At what pressure does the volume per atom of Li3Sb (Fm-3m) come to 16.649 Å³, within 0.300 Å³? This is answered by calculations with PET-MAD-S 1.6, carried out in UPET. The settings covered by the runs are 0, 3, 6 and 9 GPa. No other settings can be checked with this data.

The first run, at 0 GPa, gives 17.454 Å³. The value so far is too high. Since pressure lowers the volume per atom, the next run uses 6 GPa, which gives 15.104 Å³. Drawing a straight line through the last two results puts the target near 2.1 GPa. The closest setting that can be used is 3 GPa, and it gives 16.058 Å³. The search ends without a match. Of the available settings, 0 GPa and 3 GPa are neighbours, and their results fall on either side of 16.649 Å³. Neither lies within the tolerance. The nearer one is 3 GPa, at 16.058 Å³. Interpolating linearly between them gives about 1.7 GPa for the target.